The question is at which share of In replaced by Ga the lattice parameter c of In2AsP (P3m1) reaches 6.64 Å, within 0.03 Å. This can be answered with calculations using r2SCAN in the unnamed plane-wave code. The set of settings is fixed at 0, 16.7, 66.7, 83.3 and 100 %, and runs outside that set are not possible.

I started at 0 %, which gives 6.97 Å. At an end of the range, the first value was too high. There is nothing further out to try, so the search steps inward to 16.7 %, where the value is 6.89 Å. A straight line through the last two runs reaches the target at about 69 %. The nearest available setting is 66.7 %, which gives 6.62 Å. That counts as a match for the target, and the search is finished after three runs.

Here are all the runs described above, in the order they were made:

| share replaced (%) | c (Å) |
|---|---|
| 0 | 6.97 |
| 16.7 | 6.89 |
| 66.7 | 6.62 |